Searching over the biaxial strain in the (0001) plane for a target band gap in Na2TaNbO6 (R3)

We look for the biaxial strain in the (0001) plane that brings the band gap of Na2TaNbO6 (R3) to 3.10 eV, with a tolerance of 0.02 eV, using rSCAN calculations in Quantum ESPRESSO. Before these calculations, all structures were relaxed using r2SCAN. The runs are restricted to -1, 0, +1 and +2 %, and no other settings can be used.

We start at 0 %, which gives 3.14 eV. The value is too high. A second run, at −1 %, is needed to see which direction helps, and it gives 3.21 eV. A straight line through the last two runs reaches the target at about +0.6 %. The nearest available setting is +1 %, which gives 3.05 eV. The search ends without a match. Settings 0 % and +1 % are neighbours and their results lie on either side of 3.10 eV, but both miss the tolerance. Of the two, 0 % comes closest with 3.14 eV. Joining the two results with a straight line gives an estimate of about +0.4 % for the target.